Among 10 crystals that contain titanium, the one with a density of states near the Fermi level of 1.0 states/eV per atom is to be found, to within 0.1 states/eV per atom. The candidates are calculated one at a time in Quantum ESPRESSO with PBE. For each candidate, the mean nearest-neighbour distance has been calculated before. The values are as follows.

```
candidate    structure  mean nearest-neighbour distance (Å)
LuYTi2O6        P4/mmm                                 2.09
Ti2TaNi3Ge3       Amm2                                 2.47
TiNbAlC         P6_3mc                                 2.32
LuTiAl2O6       P4/mmm                                 1.97
TiAlCoNi          P4mm                                 2.53
TiNb3Ru4          Cmmm                                 2.68
TiNbC2           P-6m2                                 2.24
HfTi4CN4           R3m                                 2.15
Ti4Co5Pt        P4/mmm                                 2.50
Cs2TiWI6         P-3m1                                 3.06
```

For crystals that contain titanium, the mean nearest-neighbour distance and the density of states near the Fermi level have mostly risen together in earlier results: a larger mean nearest-neighbour distance went with a higher density of states near the Fermi level. The next candidate is chosen on this basis. To begin with, the density of states near the Fermi level of TiNbC2 is calculated. It is 0.7 states/eV per atom. The value is too low. The next candidate is therefore TiAlCoNi, whose mean nearest-neighbour distance of 2.53 Å is larger, and 0.8 states/eV per atom is found for it. A larger mean nearest-neighbour distance should bring the value up, so TiNb3Ru4 is chosen, with 2.68 Å. Its result is 1.0 states/eV per atom. Since the result is close enough to the target, 1.0 states/eV per atom, this crystal is taken as the answer.